In this example we ask at which thickness of a film with (11-20) faces the minimum direct gap of CdSiN2 (R3m) reaches 0.73 eV, within 0.02 eV. We answer the question with calculations using PBE in VASP. Only the settings 4.8, 6.3, 7.9 and 9.5 Å are available for the calculations.

A first calculation is made at 4.8 Å. The result is 0.83 eV.

Since the first run sat at the edge of the available settings and its value was too high, the remaining settings all lie on one side. Of these, 6.3 Å is tried next and gives 0.74 eV. This lies within the tolerance, and we stop the search at this point.